Target: work function of YCl (single layer) equal to 4.666 eV (tolerance 0.080 eV). Varied: share of Cl replaced by F. Method: PBE, Quantum ESPRESSO. Runs exist for 0, 50, 75 and 100 % only. Other settings are not covered.

A first calculation at 75 % gives 3.420 eV. This is too low. A single run does not show which direction raises the value, so a second run is made at 0 %. It gives 4.698 eV. This is within the tolerance, and the search ends. Interpolation between runs places exactly 4.666 eV at about 1.9 %.